### Searching crystals of space group C2 that contain sulfur for a target minimum direct gap

The task is to find which of 11 crystals of space group C2 that contain sulfur has a minimum direct gap of 2.073 eV, to within 0.060 eV. We work through the candidates one by one. The calculations use GLLB-SC in GPAW. The crystal structures were relaxed with PBEsol before these calculations. We already know the mean atomic mass for all candidates. The table shows these values.

| candidate | mean atomic mass (u) |
|---|---|
| ZnHgSnSe2S2 | 86.7 |
| CdHgSnSe2S2 | 93.4 |
| Sc2Cu2SeS3 | 49.0 |
| HfSnSe2S2 | 86.5 |
| MgHgSnSe2S2 | 80.8 |
| LiAgP2S6 | 36.9 |
| HfTiSe2S2 | 74.7 |
| ZrHfSe2S2 | 82.0 |
| BiSbS3 | 85.4 |
| Al2Ag2SeS3 | 55.6 |
| SiSnSe2S2 | 61.5 |

Among crystals of space group C2 that contain sulfur, a higher mean atomic mass mostly goes with a smaller minimum direct gap. This is known from earlier results. It guided my choice.

First we calculate ZnHgSnSe2S2. It gives 1.836 eV.

The value is too low, so the next crystal needs a lower mean atomic mass. We try MgHgSnSe2S2 (80.8 u) and get 2.522 eV.

The last two results give a linear estimate of about 84.7 u for the mean atomic mass. Among those left, BiSbS3 is nearest, at 85.4 u. It gives 2.064 eV.

It meets the target within the tolerance. The search needed three runs to find this crystal.